Finding the pressure that gives SrF2 (fluorite) a set band gap

Find, with HSE06 in VASP, the pressure that gives SrF2 (fluorite) a band gap of 9.43 eV within 0.03 eV. All structures had been relaxed with PBE first. Runs can be made at 0, 2, 4, 6 and 8 GPa only.

At 0 GPa: 8.82 eV.

Since the first run, at an end setting, already gave a value that is too low, only one side is left. Next: 4 GPa, giving 9.14 eV.

Drawing a straight line through the last two results gives roughly 7.6 GPa. The closest setting, 8 GPa, yields 9.41 eV.

The target of 9.43 eV is met within the tolerance, and the search stops here.